There are 9 crystals that contain aluminium to choose from. We look for one with a minimum direct gap of 4.835 eV, within 0.200 eV. The minimum direct gap is calculated with HSE06 in VASP, one candidate at a time.

The mean atomic mass is already known for each candidate. The table lists it.

\begin{tabular}{lrr}
\hline
candidate & structure & mean atomic mass (u) \\
\hline
ScAl3N4 & P-43m & 22.74 \\
Al2CuAgTe4 & P1 & 91.97 \\
Al2AgAsSe2 & I-4m2 & 65.78 \\
ScAlN2 & P4/mmm & 24.99 \\
AlN & rock salt & 20.49 \\
Al4SeCN2 & I-42m & 28.37 \\
Al8Ga2Sb5AsP4 & C2 & 58.15 \\
Al2Ga4Sb3P3 & P3m1 & 65.92 \\
SrAlGaS4 & P4/nbm & 44.65 \\
\hline
\end{tabular}

Earlier results for crystals that contain aluminium show a trend. Those with a higher mean atomic mass mostly have a smaller minimum direct gap. We use this to choose the next candidate. We begin with Al2AgAsSe2, which gives 1.888 eV. We are below the target. Next is ScAlN2, with a lower mean atomic mass of 24.99 u. Its result is 1.821 eV. The result for ScAlN2 moved away from the target. This goes against the rule of thumb. So the mean atomic mass is not all that counts. We continue the search. We are below the target. Next is AlN, with a lower mean atomic mass of 20.49 u. Its result is 7.365 eV. The last two results give a linear estimate. The target should lie at a mean atomic mass of about 22.54 u. Among those left, ScAl3N4 is closest at 22.74 u. It yields 4.912 eV. ScAl3N4 gives 4.912 eV, which is within the tolerance. The search is complete after four runs.